The task: among 11 crystals that contain indium, find one with a band gap of 0.9 eV, give or take 0.1 eV. Each candidate is calculated separately with PBEsol+D3(BJ), using Quantum ESPRESSO 7.5. Before these calculations, the crystal structures had been relaxed with PBE+D3(BJ). Each candidate's mean atomic mass is known in advance and listed here.

| candidate | mean atomic mass (u) |
|---|---|
| In2Se3 (R-3m) | 93 |
| InSe (NiAs type) | 97 |
| GaInSe2 (P-6m2) | 86 |
| InSbTe2Se (R3m) | 114 |
| In4SeS3 (P3m1) | 79 |
| InTe (P6_3/mmc) | 121 |
| GaInS2 (P-6m2) | 62 |
| GaInSe2 (P-3m1) | 86 |
| InS (P6_3/mmc) | 73 |
| InSe (R3m) | 97 |
| Ga2In2Se3S (P3m1) | 80 |

This trend holds for crystals that contain indium in earlier results: a higher mean atomic mass mostly comes with a smaller band gap. It helps us decide which candidate to try.

The first candidate is InSbTe2Se. Its band gap comes out as 0.0 eV.

Being below the target, the result points to a lower mean atomic mass. For GaInS2 (mean atomic mass 62 u), the calculation gave 0.9 eV.

That matches the target of 0.9 eV, so the search ends with this crystal.